In this section I try to find which of 8 crystals of space group R-3m that contain nitrogen has a band gap of 4.08 eV to within 0.06 eV, calculating the band gap of one candidate after another with WC in GPAW.

Earlier calculations provide the mean nearest-neighbour distance of all the candidates, and these values are collected in the following table.

| candidate | mean nearest-neighbour distance (Å) |
|---|---|
| YAlN2 | 2.2018 |
| NaN3 | 1.5099 |
| ScAlN2 | 2.1121 |
| InAlN2 | 2.1415 |
| GaAlN2 | 2.0621 |
| YGaN2 | 2.2519 |
| YInN2 | 2.3719 |
| Li4NCl | 2.0883 |

Earlier results for crystals of space group R-3m that contain nitrogen show that those with a larger mean nearest-neighbour distance mostly have a smaller band gap, and this trend was used to guide the choice of candidates.

I started with GaAlN2, and its band gap comes out as 2.17 eV.

Since the result is too low, I chose a crystal with a smaller mean nearest-neighbour distance next, namely NaN3 (1.5099 Å), and it gives 4.07 eV.

That is within the tolerance, which identifies this crystal as the one being searched for.